**Matching a required degree of spin polarisation near the Fermi level within a set of crystals that contain tungsten**

This search looked for a crystal among 14 crystals that contain tungsten whose degree of spin polarisation near the Fermi level was 36.91 % to within 4.00 %. Each candidate was calculated separately with PBE in CP2K. These calculations started from structures that had already been relaxed with PBEsol.

The table below gives the known mean atomic mass of each candidate.

| candidate | mean atomic mass (u) |
|---|---|
| VWO5 (Amm2) | 45.0 |
| TaCo4Ir2W (Amm2) | 123.1 |
| Ba2FeWO6 (Fm-3m) | 61.0 |
| CoPtW6 (P4/mmm) | 169.6 |
| CrWS6 (P4/mmm) | 53.5 |
| CoWGe (P-62m) | 105.1 |
| Sr2CuWO6 (Fm-3m) | 51.9 |
| Co4WMo (F-43m) | 85.9 |
| VWSi (half-Heusler) | 87.6 |
| CrWN2 (P-6m2) | 66.0 |
| Fe2WB4 (Immm) | 48.4 |
| TaCrWN3 (P-6) | 76.5 |
| MnW (Cmmm) | 119.4 |
| FeW3 (Fm-3m) | 151.8 |

The choice was guided by earlier results for crystals that contain tungsten: in most of them, a higher mean atomic mass came with a lower degree of spin polarisation near the Fermi level. FeW3 was calculated first and gave 16.59 %. The value was too low. The search moved to a lower mean atomic mass with TaCo4Ir2W (123.1 u), which gave 12.28 %. Contrary to the rule of thumb, TaCo4Ir2W moved the result away from the target. This showed that mean atomic mass alone did not decide the outcome, and the search went on. To bring the value up toward the target, VWSi was taken next for its lower mean atomic mass of 87.6 u. The result was 13.12 %. Being too low, the value called for a crystal with a lower mean atomic mass. CrWS6, at 53.5 u, was chosen and gave 38.66 %. With a result within the tolerance around the target of 36.91 %, this crystal was taken as the match after four runs.